Here the share of Si replaced by Ge is varied until the formation energy of Si5SnN8 (Pm) comes to -0.85 eV/atom, allowing 0.04 eV/atom either way. Each run is an HSE06 calculation in the unnamed code. Runs can be set up at 0, 40, 60, 80 and 100 %, but not at any setting other than these.

The first run, at 100 %, gives 0.02 eV/atom.

The first run used a setting at one end of the range, and its value came out too high. That leaves only the settings on one side, so the next run uses 60 %. It gives -0.33 eV/atom.

Drawing a straight line through the last two points puts the target near 1 %. I used 0 %, the closest available setting, and got -0.84 eV/atom.

That is within tolerance of the target, so the search stops here.